Which share of Ge replaced by Ti gives GeO2 (Pbcn) a density of 5.3 g/cm³, to within 0.1 g/cm³? PET-MAD-S 1.6 runs in UPET 0.3.1 settle this. The accessible settings are limited to 0, 25, 50, 75 and 100 %.

At 75 % the first run gives 4.8 g/cm³. This is too low, and one run does not show which way to go. A second run at 50 % gives 5.3 g/cm³. The result is close enough to 5.3 g/cm³, and the search is complete after two runs.